I am searching 10 crystals of space group P4_2/mnm for a mean nearest-neighbour distance of 2.36 Å, within 0.04 Å, calculating one candidate at a time with PET-MAD-S 1.6+D3(BJ) in UPET 0.3.1.

For each candidate I already have the mean atomic mass:

\begin{tabular}{lr}
\hline
candidate & mean atomic mass (u) \\
\hline
MgSe & 51.6 \\
MgS & 28.2 \\
N & 14.0 \\
Ba3Si4 & 74.9 \\
MgTe & 76.0 \\
ZnO & 40.7 \\
MgO & 20.2 \\
Li2TiF6 & 19.5 \\
TiO2 & 26.6 \\
LiO & 11.5 \\
\hline
\end{tabular}

Previous results for crystals of space group P4_2/mnm link a higher mean atomic mass with a larger mean nearest-neighbour distance in most cases, and I choose the next candidate with that in mind.

For MgTe, the first candidate, the result is 2.76 Å.

Too high. I moved to MgSe, whose mean atomic mass is lower (51.6 u), and got 2.54 Å.

By a straight line through the last two points, the target lies at a mean atomic mass of about 31.6 u. Of the candidates left, MgS is closest with 28.2 u. It gives 2.42 Å.

The linear estimate from the last two results is a mean atomic mass of about 16.5 u. The closest remaining candidate is N, at 14.0 u, which gives 1.09 Å.

Linear estimate: mean atomic mass about 27.6 u. Nearest remaining: TiO2, 26.6 u. Result: 1.94 Å.

I am closing this search without a match. Going by the results so far and the rule I used to pick candidates, the crystal I want should have a mean atomic mass between 26.6 u and 28.2 u, but none of the untried candidates falls in that range. The closest I got, after five runs, was 2.42 Å, for MgS.